The question is at which share of O replaced by Si the distance to the site's neighbours of La2O3 (P-3m1) reaches 3.35 Å, within 0.03 Å. This is answered by calculations with r2SCAN in VASP. Runs can only be performed at the following settings: 0, 5.56, 11.11 and 16.67 %.

At 0 %, a value of 2.72 Å is obtained. A result that is too low at the edge of the range leaves only one direction open. Accordingly, 11.11 % was chosen next, giving 3.01 Å. The last step went the right way but not far enough, so 16.67 % is tried next. It gives 3.35 Å. This falls within the tolerance, so the search is complete after three runs.